### The hunt for a set band gap among crystals that contain lanthanum

There are 13 crystals that contain lanthanum to choose from, and the target is a band gap of 3.391 eV, within 0.100 eV. Each candidate gets its own PBEsol calculation in Quantum ESPRESSO. For every candidate, the mean nearest-neighbour distance is known from previous calculations:

| candidate | mean nearest-neighbour distance (Å) |
|---|---|
| LaTiS2N (I2_12_12_1) | 2.31 |
| LaRu2 (cubic Laves) | 2.84 |
| LaInO3 (Pnma) | 2.20 |
| La2GePbO6 (P4/mmm) | 2.16 |
| La2AuO4 (I4/mmm) | 2.26 |
| LaYV2O8 (I-4m2) | 1.82 |
| LaZrNO2 (I2_12_12_1) | 2.18 |
| BaLaPbPO6 (F-43m) | 2.03 |
| LaAl4Co (Pmma) | 2.53 |
| LaGaO3 (cubic perovskite) | 2.09 |
| La3ScO6 (P3m1) | 2.29 |
| Li2La2Ti3O10 (I4/mmm) | 1.98 |
| LaMg3 (Fm-3m) | 3.22 |

Earlier results for crystals that contain lanthanum show that those with a larger mean nearest-neighbour distance mostly have a smaller band gap, which helps guide the choice.

1. The first candidate is LaInO3, and its band gap comes out as 2.881 eV.
2. Since the value is below the target, LaGaO3 follows, its mean nearest-neighbour distance of 2.09 Å being smaller. It returns 3.332 eV.

This crystal fits, and the search ends here.